The task was to identify which of 13 crystals that contain tellurium has a shear modulus of 16.3 GPa within 0.6 GPa. The shear modulus was computed successively for individual candidates with PET-OMAD-S in UPET 0.3.1.

The following table gives the volume per atom of the candidates, taken from earlier calculations.

```
candidate	structure	volume per atom (Å³)
Sn2Pb2TeSeS2	Pm	28.0
Mg8TeSe4S3	R-3m	19.9
Sr3SnTe4	Pm-3m	34.8
ZnCuAgSnTe4	Aem2	29.7
LiAl3Ag2Te6	P31m	26.2
Zn2Cd2TeSe3	Pm	26.6
GaIn3Te3Se	Immm	26.9
Mg5ZnTe6	P31m	32.4
Na2Nb3TeS6	P-62m	20.4
Hg5TeSe4	I-4m2	30.0
Zn7CdTe2S6	P3m1	22.0
Sn3TeSe3S2	R3	25.9
Hg2TeS	R3m	29.9
```

Among crystals that contain tellurium, a larger volume per atom has mostly been found together with a lower shear modulus in earlier results, and the selection of candidates was guided accordingly.

For ZnCuAgSnTe4, the first candidate, the calculation yields 14.9 GPa.

With the value below the target, the search moved to Sn2Pb2TeSeS2, a crystal with a smaller volume per atom (28.0 Å³), which gives 16.0 GPa.

This agrees with the target of 16.3 GPa within the tolerance, so this crystal is the one sought, identified after two runs.